## Which of the crystals that contain magnesium has the wanted density?

We search 10 crystals that contain magnesium for a density of 4.98 g/cm³, within 0.10 g/cm³, using PBE+D4 calculations in VASP, one candidate after another.

The mean atomic mass of each candidate is already known and is listed below:

| candidate | structure | mean atomic mass (u) |
|---|---|---|
| MgI2 | CdI2 type | 92.70 |
| KMgF3 | cubic perovskite | 24.08 |
| MgS | zinc blende | 28.18 |
| MgO | zinc blende | 20.15 |
| MgS | rock salt | 28.18 |
| MgO | rock salt | 20.15 |
| MgC2 | P4_2/mnm | 16.11 |
| Mg3Sb2 | P-3m1 | 63.29 |
| CsMgBiO3 | R3m | 69.03 |
| MgB2 | P6/mmm | 15.31 |

The choice is guided by earlier results for crystals that contain magnesium, where a higher density is mostly found together with a higher mean atomic mass.

First, MgB2 is calculated, giving 2.73 g/cm³. The result is too low, so the search moves to a higher mean atomic mass. For CsMgBiO3, with 69.03 u, the value is 4.98 g/cm³. The search among the candidates therefore ends with this crystal, whose result lies within the tolerance.